Using PET-OMAD-S in UPET, I searched for the share of Zr replaced by Nb at which ZrB2 (P6/mmm) has a transverse speed of sound of 5.38 km/s, within 0.03 km/s. Calculations are possible at 0, 33.3, 66.7 and 100 % only, and at no other setting.

A first calculation at 100 % gives 5.14 km/s.

My first run used a setting at one end of the range, and its value came out too low. That leaves only the settings on one side, so I ran 66.7 % next. It gives 5.39 km/s. This is within the tolerance, so I ended the search here.